## Search over pressure for a target mean nearest-neighbour distance of NbWMo2S8 (Pmm2)

Goal: the pressure at which the mean nearest-neighbour distance of NbWMo2S8 (Pmm2) reaches 2.4194 Å, within 0.0010 Å. Calculations use GFN1-xTB in tblite. The choice is limited to 0, 1.5, 3 and 6 GPa. Runs at other settings are not possible.

The first run is at 0 GPa. It gives 2.4262 Å. Pressure usually brings the atoms closer together. The value so far is too high. So 1.5 GPa is tried next. It gives 2.4199 Å. This lies within the tolerance. The search ends.